Among 12 crystals that contain sulfur, we want the one whose band gap lies within 0.080 eV of 4.320 eV. We calculate the band gap for one candidate at a time with G0W0@LDA, using ABINIT. The structures used here were first relaxed with r2SCAN. The tabulated values were then calculated on those fixed structures.

The candidates and their known mean atomic mass are listed below.

```
candidate,structure,mean atomic mass (u)
AlCuS2,P6_3/mmc,38.7
ZnS,wurtzite,48.7
MgS,zinc blende,28.2
AlAuS2,P6_3/mmc,72.0
ZnS,zinc blende,48.7
Rb2S,antifluorite,67.7
Zn3SeS2,P3m1,56.5
Au2S,Pn-3m,142.0
K2S,antifluorite,36.8
SnSeS,Cc,76.6
CdS,zinc blende,72.2
Ca2MgS3,P-3m1,33.4
```

For crystals that contain sulfur, previous results indicate that the band gap mostly falls as the mean atomic mass rises: a higher mean atomic mass tends to mean a smaller band gap. The choice of candidate follows this trend.

Starting with MgS, we obtain 5.046 eV.

To bring the value down toward the target, we try a higher mean atomic mass. ZnS (zinc blende), at 48.7 u, gives 3.349 eV.

A straight line through the last two results suggests a mean atomic mass near 37.0 u. K2S, at 36.8 u, is the nearest remaining candidate and yields 4.104 eV.

The last two results, joined by a straight line, indicate a mean atomic mass of about 33.4 u. The next candidate is therefore Ca2MgS3, whose mean atomic mass of 33.4 u is closest, and the calculation gives 4.345 eV.

This is close enough to the target, and the search among the candidates ends here after four runs.